We want to find the biaxial strain in the (0001) plane at which MoSiC2 (P3m1) has a density of 5.17 g/cm³, give or take 0.01 g/cm³. To do so, we run calculations with PBE in CP2K 2026.2. The calculations can only be carried out at a fixed set of settings, namely 0, +0.8, +1.6 and +2.4 %.

The first run, at 0 %, gives 5.23 g/cm³.

The value so far is too high. Since stretching a crystal usually lowers its density, the next setting to try is +1.6 %, on the side this points to. It gives 5.11 g/cm³.

Drawing a straight line through the two most recent results points to about +0.80 %. We take the closest setting, +0.8 %, and get 5.17 g/cm³.

With this, the target of 5.17 g/cm³ is met within the tolerance, and no further runs are needed.